Which of 11 films with (0001) faces that contain oxygen has an electron affinity of 4.845 eV, within 0.100 eV? The electron affinity is calculated with r2SCAN in VASP, one candidate at a time. Before these calculations, all structures had been relaxed with PBE. The following table gives each candidate with its band gap, taken from earlier calculations.

```
candidate      crystal structure                    film  band gap (eV)
SiO2(0001)                P3_121                   7.4 Å           4.00
Al2O3(0001)                 R-3c                   4.4 Å           4.04
AlGaO3(0001)                 R-3                  17.9 Å           4.22
Si2SO3(0001)                   –   7 Å, S at the surface           3.30
Si2SeO3(0001)                  –  7 Å, Se at the surface           2.79
Rh2O3(0001)                 R-3c                   9.3 Å           0.69
In2O3(0001)                 R-3c                   9.8 Å           1.80
Y2O3(0001)                 P-3m1                  17.7 Å           4.80
MgSiO3(0001)                 R-3                   9.2 Å           4.73
MgO(0001)               P6_3/mmc                   8.5 Å           3.92
Lu2O3(0001)                P-3m1                   5.8 Å           4.26
```

For films with (0001) faces that contain oxygen, earlier results indicate that the electron affinity is mostly smaller where the band gap is larger. The choice of candidates follows this.

We start with Si2SO3(0001), which gives 4.153 eV. This is too low, so a crystal with a smaller band gap is next: Si2SeO3(0001), with a band gap of 2.79 eV. It gives 3.952 eV. Si2SeO3(0001) does not follow the expected trend: its result moved away from the target. Other factors besides the band gap matter, and further candidates are calculated. Being below the target, this calls for a smaller band gap. In2O3(0001), at 1.80 eV, gives 4.899 eV. This result lies within the tolerance, so this crystal is the one looked for.